Tuning the strain along [0001] under uniaxial stress to reach a chosen minimum direct gap for Mg2ZnO3 (P-3m1)

Using PBE in VASP 6.6.1, we searched for the strain along [0001] under uniaxial stress at which the minimum direct gap of Mg2ZnO3 (P-3m1) equalled 3.196 eV within 0.010 eV. Only -3.6, -2.4, -1.2 and 0 % were open to calculation, so the answer had to be chosen from among these values.

The first run, at 0 %, gave 2.981 eV. With the first run at the end of the available range and its result too low, every remaining candidate lay on one side. We took -2.4 % next and obtained 3.130 eV. Treating the last two results as lying on a straight line gave an estimate of about -3.5 %, so the next run was made at -3.6 %, yielding 3.195 eV. This was within the tolerance of the target, and the search ended after three runs.